Screening films with (11-20) faces by electron affinity

Using PBEsol in GPAW 26.7.0, candidates among 11 films with (11-20) faces are calculated one by one until one has an electron affinity within 0.06 eV of 4.43 eV. The crystal structures were relaxed beforehand with another method, PBE. From earlier calculations, the candidates have the band gaps shown in the table.

| candidate | crystal structure | film | band gap (eV) |
|---|---|---|---|
| Cd2AsBr(11-20) | P3m1 | 6.7 Å | 1.1 |
| AlGaBiSb(11-20) | R3m | 9.0 Å | 0.6 |
| Al2AsP(11-20) | P3m1 | 6.0 Å | 1.1 |
| AlGa2SbP2(11-20) | P3m1 | 4.1 Å | 1.7 |
| Zn4TeSe2S(11-20) | P3m1 | 6.1 Å | 2.1 |
| Ga2PN(11-20) | R3m | 7.1 Å | 0.9 |
| ScAlAs2(11-20) | R-3m | 3.8 Å | 0.9 |
| GaAl3N4(11-20) | P3m1 | 7.9 Å | 2.3 |
| SiC(11-20) | wurtzite | 4.6 Å, H-capped | 3.5 |
| Cd3Hg3Te2S4(11-20) | – | 7 Å, S at the surface | 0.6 |
| AlN(11-20) | wurtzite | 7.8 Å | 2.7 |

For films with (11-20) faces, earlier results suggest that a larger band gap mostly comes with a smaller electron affinity. The candidates are picked with this in mind.

The first candidate is AlGa2SbP2(11-20), with an electron affinity of 3.75 eV.

The result lies below the target, so Ga2PN(11-20), whose band gap is smaller at 0.9 eV, is tried. It gives 4.41 eV.

This is the crystal that was looked for, so the search ends here.